Using PBEsol in VASP 6.6.1, we determine at which pressure the minimum direct gap of K2ScTlBr6 (Fm-3m) comes to 2.34 eV, within 0.05 eV. The data set covers the settings 0, 2, 4 and 8 GPa and no others.

Run one is made at 0 GPa. It gives 2.70 eV.

The search began at one boundary of the settings, where the value proved too high. Moving to the only side left, it tries 2 GPa and finds 2.35 eV.

This is close enough to 2.34 eV to stop, after two runs in total.